We look for a density of 4.61 g/cm³, within 0.10 g/cm³, among 10 crystals that contain sulfur. Each candidate gets its own PET-OMat-S calculation in UPET.

For guidance, here is the known mean atomic mass of each candidate:

| candidate | mean atomic mass (u) |
|---|---|
| NaCrS2 (R-3m) | 35 |
| Ge2Sn2TeS3 (Pmmm) | 76 |
| Mg5HgTe5S (Cm) | 83 |
| CoCu2SnS4 (C2) | 54 |
| TiSnS4 (Cmmm) | 49 |
| Sc2GeTe2S2 (I-4m2) | 69 |
| WSnS4 (P-4m2) | 72 |
| TiPbSO2 (P4/mmm) | 64 |
| HgS (zinc blende) | 116 |
| Pt2Sn2SeS7 (Cm) | 78 |

The choice is guided by earlier results. For crystals that contain sulfur, a higher mean atomic mass mostly means a higher density.

1. We start with Ge2Sn2TeS3, which gives 5.14 g/cm³.
2. Above target. We move to a lower mean atomic mass and calculate Sc2GeTe2S2, at 69 u. This gives 4.60 g/cm³.

Its result lies within the tolerance of the target value, 4.61 g/cm³. This crystal is the one sought.